The task is to find, among 13 crystals that contain molybdenum, one whose Fermi velocity is 4.06 ×10⁵ m/s to within 0.10 ×10⁵ m/s. Each candidate is calculated in turn with PBEsol in Quantum ESPRESSO 7.5.

Here are the candidates together with their known mean atomic mass.

| candidate | mean atomic mass (u) |
|---|---|
| IrRuWMo (Pmmm) | 143.3 |
| WMoGeC (P3m1) | 91.1 |
| TaMo (CsCl type) | 138.4 |
| Ti2AlMo (P4/mmm) | 54.7 |
| WMo (R-3m) | 139.9 |
| ZrMoCN (R3m) | 53.3 |
| TiAlMo2 (P4/mmm) | 66.7 |
| ZrMoCN (P3m1) | 53.3 |
| IrMo (Pmma) | 144.1 |
| VMoN2 (P-6m2) | 43.7 |
| Mo2SiGe (Heusler) | 73.2 |
| MoP (I4_1md) | 63.5 |
| AlCu2Mo (F-43m) | 62.5 |

We can use what is known about crystals that contain molybdenum. In earlier results, those with a higher mean atomic mass mostly had a higher Fermi velocity, and we choose the next candidate accordingly. We start with Mo2SiGe. Its Fermi velocity is 4.43 ×10⁵ m/s. The result is above the target, so the next candidate should have a lower mean atomic mass. We take MoP, whose mean atomic mass is 63.5 u, and get 4.09 ×10⁵ m/s. This crystal meets the target of 4.06 ×10⁵ m/s within the tolerance, so it is the one we were looking for. The search took two runs.